For Zr2VWO8 (Cmmm), we look for the biaxial strain in the (001) plane that gives a maximum atomic spin moment of 2.374 μB within 0.005 μB. Each run is a calculation with HSE06 in VASP. Before the present calculations, all structures were relaxed with r2SCAN. The setup permits calculations at -1.5, -1, -0.5 and 0 %, and no other values can be chosen.

Starting at 0 %, the value comes out as 2.429 μB. An initial value above the target, obtained at the limit of the range, left settings on only one side to try. Next was −1 %: 2.375 μB. This agrees with the target of 2.374 μB within the tolerance, which concludes the search after two runs.